# A target band gap among crystals that contain magnesium

Question: which of 13 crystals that contain magnesium has a band gap of 6.69 eV, within 0.20 eV? The band gap is calculated with HSE06@PBE in GPAW, one candidate at a time. All crystal structures had been relaxed with another method, PBEsol, before these runs. Below, the mean atomic mass of each candidate, known in advance.

\begin{tabular}{lrr}
\hline
candidate & structure & mean atomic mass (u) \\
\hline
Mg2SiO4 & Imma & 20.1 \\
Mg4Ta2O9 & P3c1 & 40.2 \\
Mg2SiO4 & P-3m1 & 20.1 \\
MgGeP2 & I-42d & 39.7 \\
Mg3ZnCd2Se6 & Cm & 69.7 \\
MgGeO2 & P3m1 & 32.2 \\
MgHgSi2S6 & R3 & 47.3 \\
MgZnO2 & Pmc2\_1 & 30.4 \\
Mg4ZnCdAs4 & Pm & 57.5 \\
MgZnCd4O6 & Cm & 52.9 \\
CaMg3CdO5 & Imm2 & 30.5 \\
Mg2HfSiAs4 & I-4 & 69.4 \\
MgPbSe2 & R3m & 97.4 \\
\hline
\end{tabular}

Among crystals that contain magnesium, those whose mean atomic mass is higher have mostly shown a smaller band gap in earlier results. The search uses this as a guide. Mg4ZnCdAs4 comes first. Its band gap is 1.10 eV. To go up, the next choice is Mg2SiO4 (Imma), whose mean atomic mass of 20.1 u is lower. It gives 6.61 eV. This is the crystal that was wanted, and the search ends.